For SiGe5N8 (Pm), we search for the biaxial strain in the (001) plane that brings the minimum direct gap to 2.505 eV, accepting any result within 0.030 eV. All runs use PBEsol in VASP. Runs are available at -3, -1.5, 0, +1.5 and +3 % and at no other settings.

A first calculation at -1.5 % returns 2.625 eV. That is above the target. To learn which way to go we need a second point, and at -3 % the result is 2.680 eV. From the last two results, a linear estimate places the target at roughly +1.8 %. The run at +1.5 %, the nearest available setting, yields 2.347 eV. A straight line through the last two runs reaches the target at about -0.6 %. The nearest available setting is 0 %, which gives 2.511 eV. This is within the tolerance, so the search is complete.

The table below lists every run described above, in the order in which it was made.

\begin{tabular}{lr}
\hline
strain (\%) & minimum direct gap (eV) \\
\hline
-1.5 & 2.625 \\
-3 & 2.680 \\
1.5 & 2.347 \\
0 & 2.511 \\
\hline
\end{tabular}